Our question: among 10 crystals that contain scandium, which one has an electronic permittivity of 6.35, to within 0.10? Each candidate is calculated separately with PBE in VASP. Before we start, it helps to look at the band gap of each candidate, which is known from earlier calculations.

```
candidate    structure  band gap (eV)
YSc2InN4           R3m           0.78
Sc3CuTeSeS3        P-6           1.02
ScBO3             R-3c           4.13
ScSbO4            Cmmm           1.44
Sc2TaNbO8           P2           3.61
Rb2KScH6         Fm-3m           2.95
KScPBr             R3m           2.12
ScGaN2             R3m           2.01
LaScGa2O6       P4/mmm           1.81
LaScBi2O6           R3           3.04
```

For crystals that contain scandium, earlier results suggest that a larger band gap usually goes with a lower electronic permittivity. This helps us decide which candidate to try.

Starting with LaScGa2O6, we get an electronic permittivity of 6.08. To bring the value up toward the target, we try ScSbO4, with a smaller band gap of 1.44 eV. The result is 4.57. For ScSbO4 the value went the wrong way, which the rule of thumb did not predict. This shows the band gap is only part of the story, and the search continues. We are below the target, so we go to YSc2InN4, whose band gap of 0.78 eV is smaller. This gives 9.89. From a linear estimate through the last two points, the target lay near a band gap of 1.22 eV. The nearest candidate left was Sc3CuTeSeS3, with 1.02 eV. Its result was 6.29. This crystal matches the target closely enough, and the search is complete.